Question: at which strain along [0001] under uniaxial stress does the volume per atom of Mg2ZnCd4Se7 (R3m) come to 26.744 Å³, within 0.020 Å³? I answer it with PET-OMAD-S calculations in UPET. Runs are possible at 0, +1, +2 and +3 % only.

At +2 % the result is 26.933 Å³.

So far the result is too high. I know that stretching a crystal usually gives it more volume. That points to +1 %, and there I got 26.831 Å³.

Drawing a straight line through the last two results, I expect the target at about +0.1 %. At 0 %, the nearest setting, the result is 26.733 Å³.

This is close enough to 26.744 Å³. The search ends after three runs.